The target for Ga5In2Sb5As2 (Cm) is an in-plane stress of 0.4 GPa, within 0.1 GPa. The setting to find is the biaxial strain in the (100) plane, and PET-OMat-S calculations in UPET 0.3.1 are used for it. Keep in mind that runs are restricted to -1, -0.5, +0.5 and +1 %.

At -0.5 %, the result is -0.5 GPa. So far the result is too low. We know that more stretching needs more tensile stress. That points to +0.5 %, which gives 0.4 GPa. That is within the tolerance, so the search stops here.